Screening of films that contain tellurium for a given electron affinity

Calculations with PBE in VASP 6.6.1 were used to find which of 14 films that contain tellurium has an electron affinity of 4.034 eV, within 0.040 eV. We calculated one candidate at a time. The calculations used structures that had previously been relaxed with PBEsol. Earlier calculations provide the band gap for every candidate. These values are given in the following table.

```
candidate          crystal structure                    film  band gap (eV)
RbHfAgTe3(010)                P2_1/m                   4.2 Å          1.457
Ge2SnTe3(010)                     Cm                   6.4 Å          0.484
Cd2TeSe(11-20)                   R3m                   6.7 Å          1.474
LaSbTe(100)                   P4/nmm                   8.7 Å          0.148
GeSnTeSe(010)                     Cm                  10.4 Å          0.499
PtTe2(10-10)               CdI2 type                   3.5 Å          0.431
SnPb4TeSe4(11-20)                R3m                   8.7 Å          0.799
CaTe(110)                          –  9 Å, Ca at the surface          1.580
GeSnTeS(11-20)                   R3m                   6.2 Å          0.375
LiAuTe4(010)                    P2/c                  13.1 Å          0.516
SnPb2TeSe2(010)                 Imm2                   6.2 Å          0.923
Pb3Te2S(100)                  I4/mmm                   8.9 Å          0.720
Zn6Te5Se(100)                     C2                  19.1 Å          1.494
TlMo3Te3(0001)                P6_3/m                   9.1 Å          0.166
```

The search is guided by a trend seen in earlier results for films that contain tellurium. In these, a larger band gap is mostly accompanied by a smaller electron affinity. For the first candidate, LiAuTe4(010), the electron affinity came out as 3.657 eV. With the result below the target, we turned to LaSbTe(100), whose band gap of 0.148 eV is smaller. It yielded 4.154 eV. A straight line through the last two results puts the target at a band gap of about 0.237 eV. Of the remaining candidates, TlMo3Te3(0001) comes nearest, at 0.166 eV, and it gave 4.299 eV. For TlMo3Te3(0001), the result went in the wrong direction. The band gap alone therefore does not settle the outcome. To lower the result, the next candidate needed a larger band gap. GeSnTeSe(010), with 0.499 eV, gave 4.013 eV. It is therefore the crystal that was looked for. The search required four runs.